### Searching crystals of space group P6_3/mmc that contain fluorine for a target lattice parameter a

The aim is to find, among 9 crystals of space group P6_3/mmc that contain fluorine, one with a lattice parameter a of 6.061 Å, within a tolerance of 0.010 Å. The calculations use PBE+U in VASP and are done one candidate at a time. The table below gives the mean atomic mass of every candidate, which is known beforehand.

| candidate | mean atomic mass (u) |
|---|---|
| K3Mn2FeF9 | 30.3 |
| Cs3Cr2F9 | 48.1 |
| K3Cr2F9 | 28.0 |
| Rb3V2F9 | 37.8 |
| Cs3MgNi2F9 | 47.4 |
| Cs3ZnFe2F9 | 49.8 |
| Cs3Co2F9 | 49.1 |
| Cs2KNi2F9 | 42.4 |
| Rb3Cr2F9 | 38.0 |

In earlier results for crystals of space group P6_3/mmc that contain fluorine, the lattice parameter a was mostly larger when the mean atomic mass was higher. The next candidate is chosen with this in mind.

Starting with Cs3Co2F9, we obtain 6.420 Å. Since the result exceeds the target, the next choice is K3Mn2FeF9, whose mean atomic mass of 30.3 u is lower. It yields 6.073 Å. A straight line through the two latest results meets the target at a mean atomic mass of about 29.6 u, so the next candidate is K3Cr2F9, at 28.0 u. It yields 5.909 Å. The search ends here without a match. Judging by the results so far and the rule that guided the search, the crystal we are looking for should have a mean atomic mass between 28.0 u and 30.3 u, but none of the candidates not yet computed falls in that range. The closest result came from K3Mn2FeF9, at 6.073 Å.